To find the biaxial strain in the (001) plane at which the mean nearest-neighbour distance of RhBi2 (P2_1/c) comes to 2.723 Å (within 0.002 Å), I ran SevenNet-0 calculations in SevenNet 0.13.0. Settings other than -3, -1.5, 0, +1.5 and +3 % could not be run, so only those values are covered.

First try: +3 %, which gives 2.749 Å. Here the physics helps: stretching a crystal usually moves its atoms apart. With the current value too high, the search moves to +1.5 %, giving 2.745 Å. Since the change was in the right direction but too small, 0 % comes next, with 2.736 Å. The last two results, joined by a straight line, hit the target at roughly -2.2 %. So next is -1.5 %, giving 2.722 Å. With that, the target is met within tolerance and no further runs are needed.